Reaching a wanted mean nearest-neighbour distance in Hf4Co7Ge6 (Im-3m) by adjusting the biaxial strain in the (001) plane

For Hf4Co7Ge6 (Im-3m), we look for the biaxial strain in the (001) plane that brings the mean nearest-neighbour distance to 2.436 Å, allowing a deviation of 0.004 Å, and we do so by running PET-MAD-S 1.6 calculations in UPET. We should keep in mind that runs are possible only at -4.5, -3, -1.5 and 0 %.

At 0 %, the first calculation gives a value of 2.490 Å. To correct a value that is too high, we use the fact that stretching a crystal usually moves its atoms apart. It points to −1.5 % as the next setting, for which we find 2.462 Å.

If we draw a straight line through the last two results, it meets the target at roughly −2.9 %. We therefore run at −3 %, the closest setting available, and obtain 2.435 Å. That falls within the tolerance, so no further runs are needed, and the search is complete after three runs.